The question addressed here is which pressure brings the mean nearest-neighbour distance of WO3 (P6/mmm) to 1.89 Å, to within 0.01 Å, and it is answered by a series of SevenNet-0 calculations with SevenNet 0.13.0. The setup permits computations at 0, 5, 10 and 20 GPa, and no further settings are included in the series.

At 0 GPa, the starting point of the search, the result is 1.93 Å. As the current result is too high and pressure usually brings the atoms closer together, the search continues on the side this indicates, with 10 GPa. That run gives 1.91 Å. The linear estimate from the last two runs places the target at roughly 20.0 GPa, so the next run is made at 20 GPa, the nearest setting available. It gives 1.88 Å. Since this falls inside the tolerance, the search ends, after three runs in total.